Finding the strain along [110] under uniaxial stress at which CaBr2 (rutile) reaches a target density

In this exercise, we look for the strain along [110] under uniaxial stress at which CaBr2 (rutile) has a density of 3.36 g/cm³, to within 0.01 g/cm³. The calculations use PBEsol in VASP. Keep in mind that runs exist for -2, -1, 0, +1 and +2 % only.

The calculation at 0 % comes out at 3.38 g/cm³. At this point the result is too high, and stretching a crystal usually lowers its density. The search therefore continues with +1 %, which yields 3.36 g/cm³. We are within the tolerance now, so the search stops here after two runs.